### Band gap of Sn5Se3S7 (single layer) as a function of share of Sn replaced by Ge

This search determines the share of Sn replaced by Ge that brings the band gap of Sn5Se3S7 (single layer) to 0.47 eV (tolerance 0.04 eV). Each run is a PBEsol calculation in VASP. Runs are available only at 0, 40, 60 and 80 %.

At 80 %, the starting point, the result is 0.19 eV. A run at one limit of the range gave a value that is too low. The search can only move inward from there. Next comes 40 %, with a result of 0.50 eV. The run at 40 % gives 0.50 eV, which meets the target. In total, two runs were needed. Between the runs, the interpolated setting for exactly 0.47 eV is about 43.9 %.